### Young's modulus of crystals of space group P4/mmm: search for a target value

To identify a crystal with a Young's modulus of 182.85 GPa (tolerance 6.00 GPa) among 12 crystals of space group P4/mmm, candidates were calculated sequentially with SevenNet-l3i5 in SevenNet. Values of mean nearest-neighbour distance for each candidate, from earlier calculations, are listed below.

| candidate | mean nearest-neighbour distance (Å) |
|---|---|
| Sr2FeBiO6 | 2.1801 |
| GeSnSe2 | 2.9437 |
| TiPbTeO2 | 2.3796 |
| TaNbO4F2 | 1.9759 |
| BaAl4Si3 | 2.6830 |
| Sc2ZnAl | 2.8897 |
| Mg2ZnCdSe4 | 2.7777 |
| Ti2MnFe | 2.5676 |
| ZrVB2 | 2.3206 |
| Ba2NbInO6 | 2.2152 |
| Ca3MnO4 | 2.3179 |
| NaNb4O5F | 2.1840 |

Earlier results show that Young's moduli of crystals of space group P4/mmm mostly fall as their mean nearest-neighbour distances rise. The choice of candidates follows this. Starting with Mg2ZnCdSe4, the result is 78.90 GPa. Too low. Moving to a smaller mean nearest-neighbour distance, the next run is Ca3MnO4 (mean nearest-neighbour distance 2.3179 Å), with a result of 164.85 GPa. From a straight line through the two most recent results, the target lies at a mean nearest-neighbour distance of about 2.2216 Å. The next run is therefore Ba2NbInO6 (mean nearest-neighbour distance 2.2152 Å), giving 184.56 GPa. The crystal therefore matches the target, and no further candidates are needed.